**The strain along [0001] under uniaxial stress needed for a target uniaxial stress in Si7GeC8 (P3m1)**

This search looks for the strain along [0001] under uniaxial stress at which the uniaxial stress of Si7GeC8 (P3m1) hits −4.09 GPa to within 0.70 GPa, using PET-OMAD-S as implemented in UPET. Runs are possible only at -1.5, -0.75, +0.75 and +1.5 %.

We start at +0.75 % and get 3.71 GPa.

The current result is too high. It helps to recall that more stretching needs more tensile stress. Following that, we moved to −1.5 %, with a result of −7.66 GPa.

Drawing a straight line through the last two points puts the target near −0.79 %. So we go to −0.75 %, which gives −3.79 GPa.

The result lies within the tolerance, and we stop the search at this point.